## Search over strain along [0001] under uniaxial stress for a chosen uniaxial stress in BiFeO3 (R3c)

For BiFeO3 (R3c), the strain along [0001] under uniaxial stress giving a uniaxial stress of 1.69 GPa within 0.20 GPa is sought by calculation (PBEsol, VASP). Only the following settings are open for runs: -2, -1, +1 and +2 %.

At +1 % the first run gives 1.21 GPa. With the value too low, +2 % is taken next, since more stretching needs more tensile stress. Obtained: 2.36 GPa. Search ended without a match. The results for +1 % and +2 %, which are neighbouring settings, lie on either side of 1.69 GPa, both outside tolerance. +1 % is closest at 1.21 GPa. Interpolated setting for the target: about +1.4 %.